This search addresses the thickness of a film with (11-20) faces at which LiBC (P6_3/mmc) attains a minimum direct gap of 1.08 eV (tolerance 0.03 eV), using VASP 6.6.1 at the PBE level. The search was confined to the discrete settings 4.1, 5.5, 6.9 and 8.2 Å.

An initial run at 5.5 Å yields 0.81 eV. As this value lies below the target and the direction of change is not yet known, a second run is performed at 4.1 Å, giving 0.56 eV. As the value moved away from the target, the search is turned around, and the next run at 8.2 Å yields 1.24 eV. A setting between 5.5 Å and 8.2 Å, where the target is bracketed, is tried next: at 6.9 Å, 1.08 eV is obtained. The result falls within the tolerance, and the search was terminated at this point.